**Minimum direct gap of MgHf2O5 (Cmcm) as a function of biaxial strain in the (010) plane**

Calculations with PBEsol in VASP 6.6.1 were run to find the biaxial strain in the (010) plane that brings the minimum direct gap of MgHf2O5 (Cmcm) to 4.868 eV, within 0.006 eV. Runs are restricted to -1, -0.5, 0, +0.5 and +1 %, and no intermediate settings can be computed.

At 0 %, the first run gives 4.841 eV.

With the value below the target and only one run so far, a second run at +0.5 % is needed. It yields 4.866 eV.

Since the result falls within the tolerance of the target, the search ends.